# Biaxial strain in the (110) plane as a control on the density of ZnAl2Se4 (I-42m)

The question here concerns ZnAl2Se4 (I-42m): for what biaxial strain in the (110) plane is its density equal to 4.339 g/cm³, within 0.010 g/cm³? I address it with HSE06, as implemented in the unnamed plane-wave code. Calculations are available only at the following settings: -2, -1, 0, +1 and +2 %.

The first run, at 0 %, gives 4.270 g/cm³. It is known that stretching a crystal usually lowers its density. With the current value too low, this points me towards −1 %, where the result is 4.340 g/cm³.

That is close enough to 4.339 g/cm³, and the search is complete. Interpolation between the calculated points places exactly 4.339 g/cm³ at approximately −0.99 %.